### Which of the crystals of space group P4/nmm has the wanted density

Target: a density of 1.78 g/cm³, within 0.40 g/cm³. Candidates: 14 crystals of space group P4/nmm. Each is calculated in turn with PBE in VASP.

For every candidate the mean atomic mass is known in advance:

```
candidate  mean atomic mass (u)
GaSb2                       104
LaPt3P                      151
Cr                           52
PrAlF                        62
SiF2                         22
NbC2                         39
Ba2Be                        95
TiTe2                       101
IrF                         106
ZrF                          55
PtGe                        134
AuPd2                       137
TaPb                        194
KGe2                         61
```

In earlier results for crystals of space group P4/nmm, mean atomic mass and density mostly rise together. A candidate with a higher mean atomic mass is therefore expected to have a higher density.

Starting with PtGe gives 9.82 g/cm³. Since the value is too high, NbC2 is tried next for its lower mean atomic mass of 39 u. It gives 6.70 g/cm³. Too high. Next comes SiF2, with a lower mean atomic mass of 22 u. Result: 1.98 g/cm³. This crystal meets the target of 1.78 g/cm³, and the search ends after three runs.